### Finding the biaxial strain in the (11-20) plane that gives AlGaIn2Sb4 (P3m1) a target density

This entry searches for the biaxial strain in the (11-20) plane at which AlGaIn2Sb4 (P3m1) has a density of 5.13 g/cm³, within 0.01 g/cm³. All runs use SevenNet-0 in SevenNet. Runs are available only at -3.6, -2.4, -1.2 and 0 %.

The first run is at 0 %. It gives 5.07 g/cm³. The value so far is too low. Since stretching a crystal usually lowers its density, the next setting is -1.2 %. It gives 5.13 g/cm³. This meets the target of 5.13 g/cm³. No further runs.